Finding the pressure that gives MgS (rock salt) a set density

Question: at which pressure does the density of MgS (rock salt) reach 3.01 g/cm³, within 0.03 g/cm³? Answered with PBEsol+D3(BJ)-ATM calculations in the unnamed code. Calculations can be done at 0, 2.5, 5 and 10 GPa only.

Initial setting 0 GPa gives 2.78 g/cm³.

Current value: too low. It is known that pressure raises the density. This points to 5 GPa as the next setting, and it gives 2.93 g/cm³.

The last two points put the target near 7.7 GPa on a straight line. Run at 10 GPa, the nearest available, gives 3.06 g/cm³.

No available setting is within the tolerance. Between the neighbouring settings 5 GPa and 10 GPa the result passes 3.01 g/cm³, but neither value is near enough. 10 GPa is closer and gives 3.06 g/cm³. Drawing a straight line between the two results gives about 8.1 GPa as the crossing point.